Using CP2K 2026.2 and LDA, the elastic constant C11 of 10 crystals that contain aluminium is calculated candidate by candidate until one reaches 67.69 GPa within 3.00 GPa. Here are the candidates together with their formation energy, taken from earlier calculations.

| candidate | structure | formation energy (eV/atom) |
|---|---|---|
| Al3Bi2As | P3m1 | -0.11 |
| AlP | wurtzite | -0.63 |
| Al2SbAs | P-4m2 | -0.32 |
| Al2GaAs2P | P3m1 | -0.48 |
| Al2InP2N | I-4m2 | -0.57 |
| Al2InAsP2 | I-4m2 | -0.44 |
| AlIn2Sb2N | I-4m2 | 0.07 |
| LaAlGa | P-6m2 | -0.64 |
| TiAl3N4 | P-43m | -1.60 |
| ZnAl2SiAs4 | I-42m | -0.33 |

Earlier results for crystals that contain aluminium show that those with a higher formation energy mostly have a lower elastic constant C11. This guides the choice of the next candidate.

1. Starting with TiAl3N4, the calculation gives an elastic constant C11 of 281.30 GPa.
2. Too high, then. Next is Al3Bi2As, whose formation energy of -0.11 eV/atom is higher, and it yields 96.49 GPa.
3. To bring the result down, the search picks a crystal with a higher formation energy: AlIn2Sb2N (0.07 eV/atom). It gives 68.92 GPa.

That result matches the target of 67.69 GPa, and the search stops after three runs.